Determination of the share of Zr replaced by Hf at which ZrC (rock salt) attains a given linear thermal expansion coefficient at 300 K

For ZrC (rock salt), the linear thermal expansion coefficient at 300 K depends on the share of Zr replaced by Hf. The aim is to find the setting that gives 4.42 ×10⁻⁶/K within a tolerance of 0.08 ×10⁻⁶/K, and PET-OMAD-S calculations in UPET are used for this. It is assumed that runs are possible at 0, 25, 50, 75 and 100 % and at no other settings.

A starting value of 4.61 ×10⁻⁶/K is obtained at 25 %. The value exceeds the target, but one run does not show which way to go. A further run at 50 % is made, and 5.20 ×10⁻⁶/K is obtained. A step in the opposite direction is required, and so 0 % is chosen. It yields 4.42 ×10⁻⁶/K. The required value, 4.42 ×10⁻⁶/K, is reproduced within the tolerance, and the search is concluded.